# Determining the strain along [0001] under uniaxial stress needed for a given minimum direct gap of Al5BPN5 (P3m1)

Our question concerns Al5BPN5 (P3m1): for which strain along [0001] under uniaxial stress is its minimum direct gap equal to 1.399 eV, within a tolerance of 0.020 eV? We answer it by calculation, using VASP with LDA. The calculations can be carried out only at the following settings: 0, +0.8, +1.6 and +2.4 %.

We begin at 0 % and obtain 1.583 eV.

Since the first run sat at the edge of the available settings and its value was too high, the remaining settings all lie on one side. Of these, +1.6 % is tried next and gives 1.387 eV.

With this result the target is met within the tolerance. In total the search required two runs.